Goal: a minimum direct gap of 3.339 eV (tolerance 0.200 eV) among 11 crystals that contain aluminium. Method: PBE in SIESTA 5.4.2, one candidate per run. All structures used here had first been relaxed with PBEsol.

For every candidate, the mean atomic mass was known beforehand. It is listed below.

| candidate | structure | mean atomic mass (u) |
|---|---|---|
| ScAlO3 | R3c | 24 |
| Al2GaBN4 | Pm | 24 |
| Al3InN4 | Pm-3m | 31 |
| Al2O3 | R3m | 20 |
| BaZrAl2O6 | R32 | 38 |
| Al2InAs2P | P3m1 | 58 |
| La2ScAlO6 | P4/mmm | 45 |
| Sc2AlGaSb4 | P3m1 | 84 |
| MgAl2Se2S2 | I4_1md | 43 |
| Sc3Al3InN7 | I4mm | 31 |
| ScAl3O6 | R3 | 22 |

Earlier results for crystals that contain aluminium link the two properties: a higher mean atomic mass mostly means a smaller minimum direct gap. I pick the candidate accordingly.

My first calculation was for ScAl3O6. It gave 5.284 eV. Since the value exceeds the target, I took MgAl2Se2S2, whose mean atomic mass is higher at 43 u. The result was 1.927 eV. To bring the value up, I picked ScAlO3, with a lower mean atomic mass (24 u), and got 4.870 eV. The result is above the target. Next came BaZrAl2O6, with a higher mean atomic mass of 38 u, which gave 3.109 eV. The result is below the target. Next came Al3InN4, with a lower mean atomic mass of 31 u, which gave 3.257 eV. This is the crystal the search was meant to find, and no further candidates need checking.